Screening of crystals that contain vanadium for a chosen density of states near the Fermi level

Which of 12 crystals that contain vanadium reaches a density of states near the Fermi level of 0.667 states/eV per atom? A deviation of up to 0.040 states/eV per atom is accepted. The candidates are calculated one after the other, using revPBE in Quantum ESPRESSO. Each crystal structure was first relaxed with PBEsol. The present values were calculated afterwards. Known mean atomic masses of the candidates:

| candidate | structure | mean atomic mass (u) |
|---|---|---|
| Sc2V | P-6m2 | 47 |
| VMoSe5 | I4mm | 77 |
| VO2 | rutile | 28 |
| VMoO5 | I4mm | 32 |
| Ti2V | P-6m2 | 49 |
| Hf2V | P-6m2 | 136 |
| V3Pt2Re3 | P-6m2 | 138 |
| VMoS5 | I4mm | 44 |
| Zr2V | P-6m2 | 78 |
| VC | rock salt | 31 |
| Ta2V2CrN5 | P3m1 | 59 |
| Sr2VMnO6 | P4/mmm | 38 |

Guide for the search: earlier results for crystals that contain vanadium. In these, the density of states near the Fermi level is mostly higher where the mean atomic mass is higher.

VMoO5 is calculated first. It gives 0.294 states/eV per atom. Too low. The next pick is Ta2V2CrN5, whose mean atomic mass is higher, at 59 u. It gives 0.242 states/eV per atom. With Ta2V2CrN5, the value moved the wrong way. So the mean atomic mass alone does not decide the outcome. Since the value is too low, Zr2V follows. Its mean atomic mass of 78 u is higher. The calculation gives 1.300 states/eV per atom. The last two results define a straight line. It reaches the target near a mean atomic mass of 67 u. VMoSe5 is the nearest candidate left, at 77 u. It gives 0.677 states/eV per atom. The tolerance is met. This crystal is the result of the search.